## Matching a wanted band gap in AlP (wurtzite) by changing the biaxial strain in the (0001) plane

For AlP (wurtzite), I look for the biaxial strain in the (0001) plane at which the band gap comes to 1.967 eV, within 0.004 eV, using revPBE+D3(BJ) in VASP. The available runs cover -1, 0, +1 and +2 %, with nothing in between.

Starting at 0 %, I get a value of 1.975 eV.

The value is too high. With only one run I cannot tell the direction, so I try +2 % next and get 1.822 eV.

Since the runs at 0 % and +2 % bracket the target, I run +1 % in between and get 1.956 eV.

Although 1.967 eV falls between the results for the neighbouring settings 0 % and +1 %, neither of them comes within the tolerance, so the search ends without a match. Of the two, 0 % comes closest with 1.975 eV, and interpolating linearly between them puts the target near +0.4 %.